The aim is to find the biaxial strain in the (001) plane that brings the mean nearest-neighbour distance of Ni5Au2 (C2/m) to 2.570 Å within 0.003 Å. We calculate this with PBE in VASP. We compute this quantity only at -3, -2, -1 and 0 %.

At 0 %, the calculation yields 2.592 Å. With the current value too high, we turn to -2 %, because stretching a crystal usually moves its atoms apart. This run yields 2.549 Å. The straight line through the two most recent points crosses the target at roughly -1.0 %. Running at -1 %, as close as the settings allow, gives 2.571 Å. This result lies within the tolerance, and the search ends.